Calculations with PBEsol in Quantum ESPRESSO 7.5 are used to find the biaxial strain in the (001) plane at which AlAs (zinc blende) has a mean nearest-neighbour distance of 2.4453 Å, to within 0.0009 Å. No settings other than -2.25, -1.5, -0.75 and 0 % were considered in the runs.

The search is started at 0 %, which gives 2.4569 Å. The result is too high, and stretching a crystal usually moves its atoms apart. The next setting is therefore -1.5 %, for which 2.4447 Å is obtained. This result lies within the tolerance, so no further runs are made. An interpolation between the runs gives about -1.426 % as the setting for exactly 2.4453 Å.